A crystal with an effective hole mass of 1.018 mₑ, within 0.030 mₑ, was sought among 9 crystals with the half-Heusler structure. The effective hole mass was calculated for one candidate after another with SCAN in GPAW. Earlier calculations have already provided the minimum direct gap of every candidate. These values are listed here:

```
candidate,minimum direct gap (eV)
TiCoBi,1.9
VFeBi,1.3
VFeP,1.3
TiNiGe,1.6
HfNiGe,1.5
LiZnP,2.1
TiNiSi,1.6
HfNiSi,1.4
ZrPtGe,2.2
```

The candidates were chosen with the help of earlier results for crystals with the half-Heusler structure, in which a larger minimum direct gap mostly goes together with a smaller effective hole mass.

1. First, HfNiGe was calculated, with a result of 0.491 mₑ.
2. Too low, so the search moved to a smaller minimum direct gap, choosing VFeBi at 1.3 eV. It gave 1.029 mₑ.

This lies within the tolerance, and the search was stopped after two runs, with this crystal as the result.